This search covers 12 crystals that contain zinc. The target is a band gap of 0.955 eV, within 0.090 eV. We run RPBE+U in VASP for one candidate at a time. Before these calculations, the structures were relaxed with a different method, PBE.

The table below lists the known mean atomic mass of each candidate.

```
candidate            mean atomic mass (u)
Zn3AlGa2Tl3O12 (Cm)                  55.6
ZnHgO2 (P3m1)                        74.5
Zn3Al2GaTl3O12 (Cm)                  53.6
ZnAlTlO4 (R3m)                       51.5
Cs2ZnMoF6 (Fm-3m)                    54.1
ZnCdO2 (P3m1)                        52.4
Zn3Se2S (P6_3mc)                     64.4
MgZnO2 (P3m1)                        30.4
ZnSnO2 (P3m1)                        54.0
Mg3Zn4CdO8 (Pm)                      35.9
ZnGaTlO4 (R3m)                       57.6
ZnS (R3m)                            48.7
```

Which candidate comes next? For crystals that contain zinc, earlier results help. A higher mean atomic mass there mostly means a smaller band gap.

For ZnGaTlO4, the first candidate, the band gap is 0.642 eV.

The result is too low. Next comes a crystal with a lower mean atomic mass. We take Zn3Al2GaTl3O12 (53.6 u) and get 0.907 eV.

The search ends here, after two runs. This is the crystal we looked for.